Runs with PBEsol in GPAW search for the biaxial strain in its plane that brings the minimum direct gap of Bi2Te3 (single layer) to 1.17 eV, within 0.01 eV. At -1, 0, +1 and +2 % a run is possible, and at no other setting.

A first calculation at 0 % returns 1.22 eV.

That is too high. One run cannot show which way to go, so a second one follows at +2 %. It gives 1.17 eV.

Close enough to 1.17 eV. The search stops after two runs.